Finding a wanted net spin moment per atom among crystals of space group Pnma

In this section I look among 12 crystals of space group Pnma for one whose net spin moment per atom is 1.79 μB, to within 0.09 μB. Each candidate was calculated in turn with PBE+U, using VASP 6.6.1. Earlier calculations provide the volume per atom of every candidate, and I collect them here.

| candidate | volume per atom (Å³) |
|---|---|
| CrBeCoO4 | 8.94 |
| GdSeClO3 | 19.96 |
| EuCdPt | 24.34 |
| EuPt2Ge | 19.93 |
| EuGaPt | 21.84 |
| CrHgSbO4 | 16.62 |
| EuGaNi2 | 17.86 |
| MnAlGeO4 | 11.81 |
| EuLuWC2 | 17.79 |
| EuTlRh | 24.43 |
| EuLu2Se4 | 26.80 |
| VTlNiO4 | 11.27 |

My choice is guided by earlier results for crystals of space group Pnma, in which those with a larger volume per atom mostly also show a larger net spin moment per atom.

The first candidate is EuTlRh, with a net spin moment per atom of 2.35 μB. The result is above the target. Moving to a smaller volume per atom, I took EuGaPt, at 21.84 Å³, which gives 2.40 μB. The result for EuGaPt does not follow the rule of thumb and lies further from the target. The volume per atom is therefore not the only factor, and I continue. As the value is too high, I went on to EuGaNi2, whose volume per atom of 17.86 Å³ is smaller. The calculation gives 1.75 μB. That matches the target of 1.79 μB, and the search among the crystals is complete.